At which share of Si replaced by Al does TiSi2 (Cmcm) reach a lattice parameter a of 3.91 Å, within 0.02 Å? MACE-MPA-0 calculations in MACE answer this. The calculations can be run at 0, 37.5, 50, 75 and 100 % and at no other setting.

Start at 75 %, which gives 3.84 Å. The value falls short of the target. A second run at 37.5 %, to find the direction, gives 3.61 Å.

That went the wrong way, so 100 % is tried instead and gives 3.91 Å. This matches 3.91 Å within the tolerance. The search ends after three runs.